The aim is to find the share of Sb replaced by Bi at which the transverse speed of sound of Cs5Sr2Sb3 (I4/mmm) reaches 1.314 km/s, within 0.009 km/s. This is determined from PET-OMat-S+D3(BJ) calculations in UPET 0.3.1. Only the following settings can be computed: 0, 33.3, 66.7 and 100 %.

The initial run is at 100 %. It gives 1.251 km/s.

Starting from an extreme setting gave a value that is too low. That leaves settings on one side only, and the next run, with 66.7 %, gives 1.315 km/s.

The result lies close enough to the target of 1.314 km/s, so no further run is needed.

Exactly 1.314 km/s would correspond to about 67.2 %, by interpolation between runs.